# Which of the films that contain antimony has the wanted electron affinity

Which of 9 films that contain antimony has an electron affinity of 2.6 eV, within 0.1 eV? I calculated the electron affinity for one candidate at a time, using PBEsol in the unnamed code.

For each candidate, the mean nearest-neighbour distance is known from previous calculations:

\begin{tabular}{lrrr}
\hline
candidate & crystal structure & film & mean nearest-neighbour distance (Å) \\
\hline
Al2Ga3SbP4(11-20) & R3m & 5.9 Å & 2.37 \\
Ga5Sb3As2(100) & Imm2 & 8.4 Å & 2.52 \\
PaSbP(100) & – & 9 Å, P at the surface & 2.81 \\
GaSb(11-20) & wurtzite & 6.5 Å & 2.63 \\
In2SbAs(110) & I-42d & 6.7 Å & 2.68 \\
GeSb2Te2Se2(0001) & R-3m & 13.0 Å & 2.87 \\
AlGaInSb3(100) & Imm2 & 11.1 Å & 2.68 \\
SrCaSb(100) & I4/mmm & 9.7 Å & 3.22 \\
Sr2MgSb2(110) & Cmc2\_1 & 9.2 Å & 2.95 \\
\hline
\end{tabular}

The choice of candidates rests on earlier results for films that contain antimony: those with a larger mean nearest-neighbour distance mostly have a smaller electron affinity.

PaSbP(100) comes first. The calculation gives 4.3 eV. That is too high, so the next candidate has a larger mean nearest-neighbour distance: SrCaSb(100), at 3.22 Å. It gives 2.6 eV. The result for SrCaSb(100), 2.6 eV, meets the target of 2.6 eV. That took two runs.